The target is a volume per atom of 13.246 Å³ for Si3GeC2 (Imm2). A deviation of up to 0.020 Å³ is acceptable. We change the biaxial strain in the (001) plane and calculate with PBE in GPAW. Keep in mind that only a few settings are available. They are -3, -2, -1 and 0 %.

Our starting point is −3 %. There the calculation gives 12.938 Å³. The current value is too low. Here the physics helps, since stretching a crystal usually gives it more volume. The next setting is therefore −2 %. It gives 13.091 Å³. The last two runs define a straight line. That line hits the target near −1.0 %. We run at −1 %, the nearest setting, and obtain 13.248 Å³. We have hit the target within the tolerance. The search is over.